The target is a maximum zone-centre phonon frequency without LO shift of 603 cm⁻¹, within 20 cm⁻¹. The candidates are 15 crystals of space group P3m1. One candidate at a time is calculated with PBEsol in the unnamed plane-wave code.

The candidates and their known mean atomic masses are listed below.

```
candidate   mean atomic mass (u)
NaSbTe2                    99.99
YAlN2                      35.98
SnPbC2                     87.48
Si7PbC8                    31.24
Mg2AsI                     62.61
Mg2TeS                     52.07
Zn3CdS4                    54.60
AlNiRu                     62.25
Cd5HgSe6                  103.04
WMoB                       96.87
TiNb2WC4                   58.20
HfNbWC3                    81.88
Ti3TaAl2N2                 50.82
HfTi2CN2                   52.37
ZrNbCN                     52.54
```

The choice of candidate follows a rule for crystals of space group P3m1. In earlier results, a higher mean atomic mass mostly came with a lower maximum zone-centre phonon frequency without LO shift. The first candidate is Zn3CdS4. Its maximum zone-centre phonon frequency without LO shift comes out as 341 cm⁻¹. This is below the target. The next candidate should have a lower mean atomic mass. The choice is Si7PbC8 (31.24 u), which gives 934 cm⁻¹. The last two results, joined by a straight line, suggest a mean atomic mass of about 44.28 u. Among those left, Ti3TaAl2N2 (50.82 u) is closest, and it gives 610 cm⁻¹. This crystal meets the target of 603 cm⁻¹. The search ends here.